Here the target is a minimum direct gap of 1.31 eV for PtSnSe2S2 (single layer), within 0.01 eV, and the quantity we vary is the strain along the line at right angles to a shortest lattice vector under uniaxial stress. Calculations are done with LDA in Quantum ESPRESSO. The structures used here were not relaxed with the same method: they had been relaxed with r2SCAN beforehand. Keep in mind that calculations are available only at 0, +0.5, +1 and +2 %, so the answer has to be one of these settings.

A first run at 0 % gives 1.33 eV. Result of the first run, at an extreme setting: too high. Settings on one side are therefore excluded, and +1 % is run next. It gives 1.28 eV. A linear estimate from the last two points puts the target near +0.40 %. We take the closest setting, +0.5 %, and obtain 1.31 eV. The run at +0.5 % gives 1.31 eV and meets the target of 1.31 eV, after three runs.